We search 10 crystals that contain sulfur for a minimum direct gap of 0.532 eV, with a tolerance of 0.070 eV. Candidates are calculated one by one using PBE in GPAW.

The table below lists the formation energy of each candidate from earlier calculations.

\begin{tabular}{lrr}
\hline
candidate & structure & formation energy (eV/atom) \\
\hline
SnPb2SeS2 & P3m1 & -0.5030 \\
Zn5PbS6 & P3m1 & -0.7116 \\
K3PS4 & I-42m & -0.9114 \\
Zn3Be2Hg3S8 & P3m1 & -0.5403 \\
Ba4Se3S & Pm-3m & -2.0629 \\
Pb6Se5S & P2/m & -0.5568 \\
ZnCd2Se2S & Cm & -0.6670 \\
Pb3TeSeS & P3m1 & -0.4904 \\
Mg3Cd3Te2SeS3 & P31m & -0.8444 \\
Na4SeS & Amm2 & -0.9767 \\
\hline
\end{tabular}

The search is guided by earlier results for crystals that contain sulfur: where the formation energy is higher, the minimum direct gap is mostly smaller. First we calculate Ba4Se3S: the minimum direct gap is 2.011 eV. The value is too high. Na4SeS, with a higher formation energy of -0.9767 eV/atom, comes next and gives 1.380 eV. We need a lower value and therefore a higher formation energy. The next candidate, Pb3TeSeS (-0.4904 eV/atom), yields 0.558 eV. The result for Pb3TeSeS is 0.558 eV. This meets the target, and the search is complete.